## Reaching a target volume per atom in Al5Co2 (P6_3/mmc) by adjusting the biaxial strain in the (11-20) plane

The question is at which biaxial strain in the (11-20) plane the volume per atom of Al5Co2 (P6_3/mmc) reaches 13.76 Å³, within 0.01 Å³. Calculations with SevenNet-0 in SevenNet 0.13.0 are used to answer it. Runs can be carried out at -0.8, 0, +0.8 and +1.6 %, and at no other setting.

A first run at +0.8 % gives 13.93 Å³.

So far the value is too high. The relevant fact is that stretching a crystal usually gives it more volume. Accordingly, -0.8 % is tried next. Its result is 13.76 Å³.

With this value the target is reached within the tolerance. The search is complete.